Which of 11 crystals that contain germanium has a formation energy of -2.21 eV/atom, within 0.09 eV/atom? Candidates are calculated one after another with MACE-MPA-0 in MACE 0.3.16. The table below lists the mean nearest-neighbour distance of every candidate, as obtained in earlier calculations.

| candidate | mean nearest-neighbour distance (Å) |
|---|---|
| ScInGe2O7 (C2) | 1.830 |
| Co3PdGe4 (C2/m) | 2.421 |
| CoNiRuGe6 (C2/m) | 2.476 |
| Zn3FeNi3Ge (P4mm) | 2.520 |
| ZrTaSiGe (Pmmm) | 2.675 |
| SiGe2SnS5 (Cm) | 2.369 |
| Ba3Ge2B6O16 (P-1) | 1.612 |
| MgGeN2 (P-6m2) | 2.068 |
| HfGeSn2O8 (Cmm2) | 1.990 |
| Si7Ge8Sn (F-43m) | 2.425 |
| HfNbGe2O8 (I-4m2) | 1.826 |

For crystals that contain germanium, earlier calculations indicate that the formation energy is mostly higher where the mean nearest-neighbour distance is larger. Candidates are selected with this in mind. A formation energy of -2.46 eV/atom is obtained for HfNbGe2O8, the first candidate. Too low. A larger mean nearest-neighbour distance is chosen next, that of ScInGe2O7 (1.830 Å), which yields -2.24 eV/atom. The crystal sought is thus identified after two runs.